Finding the share of Ta replaced by In at which Ta (bcc) reaches a target mean nearest-neighbour distance

In this protocol the share of Ta replaced by In is varied until the mean nearest-neighbour distance of Ta (bcc), calculated with PET-OMAD-S in UPET, matches 3.2370 Å within 0.0200 Å. The setup permits computations at 0, 37.5, 62.5, 75 and 100 %, and no further settings are included in the series.

The first run, at 37.5 %, gives 2.8849 Å. Since the value is too low and a single point cannot indicate which way to proceed, a second run at 0 % follows. It gives 2.8417 Å. The direction of the last step proved wrong, so a run on the other side, at 75 %, follows. It gives 2.9936 Å. Since the previous step was in the right direction but too short, we proceed to 100 %, where the result is 3.2255 Å. The result therefore agrees with the target of 3.2370 Å within the tolerance, and no further runs are needed.